# Crystals that contain selenium: looking for a chosen volume per atom

The aim is a crystal with a volume per atom of 23.00 Å³, within 0.50 Å³, chosen from 14 crystals that contain selenium. Candidates are calculated one by one with PBE in the unnamed code. The following table gives the mean atomic mass of the candidates, which is known beforehand.

```
candidate,mean atomic mass (u)
B7Se (Pm-3m),19.33
Zr2BSe (P6_3/mmc),68.06
Cd3HgSe4 (P-43m),106.71
InSe3 (Cu3Au type),87.93
Sc2SnSe5 (P-3m1),75.43
ZnBe2Se3 (Cmmm),53.39
BSe2 (P4/nmm),56.25
MgSe (WC type),51.64
Ti4Se (Pm-3m),54.09
GeSe5 (P4),77.91
GaSe2 (cubic Laves),75.89
MgCd3Se4 (P-43m),84.68
Hf3SnSe8 (P2/m),107.16
Mg3CdSe4 (R-3m),62.65
```

For crystals that contain selenium, I know from earlier results that the volume per atom mostly rises with the mean atomic mass. Where I need a larger volume per atom, I pick a candidate whose mean atomic mass is higher. I start with B7Se, whose volume per atom comes out at 12.70 Å³. Since the value lies below the target, I choose a crystal with a higher mean atomic mass. This is Ti4Se (54.09 u), which gives 20.10 Å³. From a linear estimate based on the last two results, the target should lie near a mean atomic mass of 67.71 u. The closest remaining candidate is Zr2BSe (68.06 u). It gives 17.57 Å³. Contrary to what the rule of thumb suggests, Zr2BSe is further from the target than before. The mean atomic mass alone does not settle the matter, so I go on. Since the value lies below the target, I choose a crystal with a higher mean atomic mass. This is InSe3 (87.93 u), which gives 22.68 Å³. The crystal I was looking for is InSe3, with 22.68 Å³.